Worked exercise: from a list of 9 crystals that contain ruthenium, identify one with a c-axis phonon-limited resistivity at 300 K of 7 μΩ cm, give or take 1 μΩ cm. The calculations use r2SCAN in the unnamed plane-wave code and are done one by one. We begin with the Fermi velocity of each candidate, known from previous calculations and set out below.

| candidate | structure | mean Fermi velocity (×10⁵ m/s) |
|---|---|---|
| Al2NiRu | P4/mmm | 5.508 |
| Cu2Ru | CdI2 type | 4.531 |
| IrRu | P4/nmm | 6.667 |
| Nb2Ru | I4/mmm | 4.172 |
| Ta2Ru | I4/mmm | 3.825 |
| IrRu | R-3m | 7.226 |
| RhRu2 | CdI2 type | 5.606 |
| AlRu | CsCl type | 5.806 |
| CuRu3 | P4/mmm | 4.075 |

Earlier results for crystals that contain ruthenium show that those with a higher Fermi velocity mostly have a lower c-axis phonon-limited resistivity at 300 K. We use this to guide the choice. The first candidate is Cu2Ru, whose c-axis phonon-limited resistivity at 300 K comes out at 17 μΩ cm. To bring the value down, we move to RhRu2, whose Fermi velocity of 5.606 ×10⁵ m/s is higher. Its result is 14 μΩ cm. Since the value is too high, we choose AlRu, with a higher Fermi velocity of 5.806 ×10⁵ m/s, and obtain 7 μΩ cm. With this result we have found the crystal sought, and the search ends.